## Screening crystals of space group Pm by mean nearest-neighbour distance

The search asks which of 12 crystals of space group Pm has a mean nearest-neighbour distance of 2.605 Å, within 0.005 Å. The mean nearest-neighbour distance is calculated with EAM in LAMMPS, one candidate at a time.

The known mean atomic masses of the candidates are given in the table that follows.

| candidate | mean atomic mass (u) |
|---|---|
| Co9CuAg2 | 67.5 |
| Co5Cu2Ag | 66.2 |
| FeCoNi8PdPt | 73.8 |
| Fe4CoNi | 56.8 |
| Co10AgPd3 | 72.6 |
| Co2Pd5Pt | 105.6 |
| Fe3Co3Ni5Pt | 69.4 |
| Fe3Pt5 | 142.9 |
| Fe7Co4Ni3 | 57.3 |
| CoNiPdPt | 104.8 |
| NiCu8Ag6Pt | 88.1 |
| AlNi2Cu3 | 55.8 |

The choice of candidates followed a trend seen in earlier results for crystals of space group Pm, where a higher mean atomic mass mostly comes with a larger mean nearest-neighbour distance. The search starts with Co5Cu2Ag, whose mean nearest-neighbour distance comes out at 2.537 Å. Since the value lies below the target, the search moves to a higher mean atomic mass and takes CoNiPdPt (104.8 u), which yields 2.602 Å. The target is met by CoNiPdPt, with 2.602 Å. This took two runs in all.